Screening crystals that contain caesium for a wanted value of Young's modulus

The task is to pick from 11 crystals that contain caesium one whose Young's modulus is 29.6 GPa, to within 0.7 GPa. I run PBE calculations in GPAW for one candidate after another.

For each candidate I already know the formation energy from earlier calculations:

```
candidate           structure  formation energy (eV/atom)
Cs5RbI6                  P2/m                      −1.640
CsRb3I2Br2             I4/mmm                      −1.730
CsHg2             cubic Laves                      −0.224
Cs2CaZnBr6              Fm-3m                      −1.681
CsK3I2Br2              I4/mmm                      −1.702
Cs2PbCl6                Fm-3m                      −1.408
CsRbI2                   R-3m                      −1.656
CsPbCl3      cubic perovskite                      −1.568
Cs2Li2Br3Cl              P4mm                      −1.802
CsCdIF2                  Pmmm                      −1.905
Cs3Br2Cl                P-6m2                      −1.901
```

In earlier results for crystals that contain caesium, the Young's modulus is mostly lower when the formation energy is higher. This tells me which candidate to try. I start with CsPbCl3, whose Young's modulus comes out as 24.9 GPa. Too low. I move to a lower formation energy and choose CsCdIF2 (−1.905 eV/atom), which gives 29.4 GPa. That matches the target of 29.6 GPa within the tolerance, so I stop here.